The aim here is to find, among 10 crystals that contain selenium, one with a density of states near the Fermi level of 0.46 states/eV per atom to within 0.02 states/eV per atom. Each candidate gets its own PBE calculation in VASP 6.6.1, one after the other. We already have the mean nearest-neighbour distance for all candidates from earlier work, as follows.

```
candidate             mean nearest-neighbour distance (Å)
Zr3Se (P6_322)                                       2.59
GaAgTeSe (P4/mmm)                                    2.85
Zn4CdTe4Se (P4mm)                                    2.81
TlNi2Se2 (I4/mmm)                                    2.58
Cu4TeSeS2 (R3m)                                      2.31
Hg2Sn2Te3Se (P4/mmm)                                 3.05
Ir3Te5Se (Cm)                                        2.62
CdCuSeS (Pmm2)                                       2.39
Cu4Te2SeS (P3m1)                                     2.38
InAgSeO (P3m1)                                       2.36
```

We lean on earlier results for crystals that contain selenium, in which a larger mean nearest-neighbour distance mostly goes together with a lower density of states near the Fermi level. First up is GaAgTeSe, with a density of states near the Fermi level of 0.43 states/eV per atom. Too low. Going to a smaller mean nearest-neighbour distance, we tried Zn4CdTe4Se (2.81 Å) and got 0.35 states/eV per atom. The rule of thumb did not hold for Zn4CdTe4Se, whose result is further from the target. Other factors besides the mean nearest-neighbour distance play a part, so we keep going. To bring the value up to the target, we chose a crystal with a smaller mean nearest-neighbour distance, namely Ir3Te5Se at 2.62 Å. The result is 0.20 states/eV per atom. For Ir3Te5Se the result moved away from the target, which shows that the mean nearest-neighbour distance alone does not settle it. The search continues. Since we fell short, the next candidate is InAgSeO, whose mean nearest-neighbour distance is smaller at 2.36 Å. It comes out at 0.47 states/eV per atom. With 0.47 states/eV per atom, InAgSeO meets the target, and the search ends after four runs.